## Matching a wanted minimum direct gap within crystals of space group P6_3mc

This section looks for a minimum direct gap of 3.7 eV, within 0.2 eV, among 9 crystals of space group P6_3mc. We compute the minimum direct gap of each candidate separately, with r2SCAN+D4 in the unnamed code. Earlier calculations provide the volume per atom for each candidate, as listed in the table.

| candidate | volume per atom (Å³) |
|---|---|
| GaInSe2 | 27.2 |
| ZnSe | 22.5 |
| ZnS | 19.4 |
| AsH4F | 26.5 |
| MgSe | 26.0 |
| GaInS2 | 24.1 |
| SiC | 10.3 |
| CdSe | 28.5 |
| H4NF | 10.1 |

The choice follows a trend seen in earlier results for crystals of space group P6_3mc. Those with a larger volume per atom mostly have a smaller minimum direct gap.

The first candidate is ZnSe. Its minimum direct gap comes out at 1.9 eV. The result is too low. We turn to a smaller volume per atom and choose ZnS (19.4 Å³). It yields 2.8 eV. This is too low. So a crystal with a smaller volume per atom is next: SiC, with a volume per atom of 10.3 Å³. It gives 3.8 eV. This meets the target of 3.7 eV, so the search ends here.